This entry searches for the share of Sb replaced by As at which the volume per atom of AlSb (zinc blende) is 26.0 Å³, allowing 0.3 Å³. PBEsol calculations in Quantum ESPRESSO supply the values. The setup allows runs at 0, 25, 50, 75 and 100 %, with no settings in between or beyond these.

Starting at 25 %, the calculation gives 27.5 Å³.

That is too high. With one run it is not yet clear which way to go, so a second run is made at 0 %. It gives 29.1 Å³.

Linearly, the last two runs point to about 48 %. The run at 50 %, as close as the settings allow, gives 25.9 Å³.

This meets the target of 26.0 Å³ within the tolerance, which ends the search.